In this exercise, the maximum zone-centre phonon frequency without LO shift of 11 crystals that contain gallium is calculated candidate by candidate with SevenNet-l3i5+D3(BJ) in SevenNet, until one is found at 210.90 cm⁻¹ within 20.00 cm⁻¹.

The volume per atom of each candidate is known from earlier calculations and is listed in the following table.

| candidate | volume per atom (Å³) |
|---|---|
| Sc4GaN5 (R-3m) | 10.9 |
| AlGaIn2S6 (R3) | 19.8 |
| GaInO3 (R-3) | 11.4 |
| GaInTe2 (P6_3mc) | 32.5 |
| ScAlGa2N4 (P-42m) | 11.9 |
| Ga3In4As7 (R3m) | 26.1 |
| Al2GaInO6 (R3) | 9.8 |
| GaInSbP (Pmm2) | 26.9 |
| GaInAs2 (P-4m2) | 25.7 |
| Ga4Te2SeS (P3m1) | 27.1 |
| GaInSe2 (Pm) | 27.0 |

Earlier results for crystals that contain gallium show that those with a larger volume per atom mostly have a lower maximum zone-centre phonon frequency without LO shift. This guides the choice of the next candidate.

The search starts at Al2GaInO6, whose calculated maximum zone-centre phonon frequency without LO shift is 689.60 cm⁻¹. The result exceeds the target. We therefore turn to Ga4Te2SeS, whose volume per atom is larger at 27.1 Å³, and obtain 270.54 cm⁻¹. Since the value is too high, the next candidate should have a larger volume per atom. We choose GaInTe2 (32.5 Å³), which gives 229.39 cm⁻¹. The value is within the tolerance of the target, and this crystal is the one sought.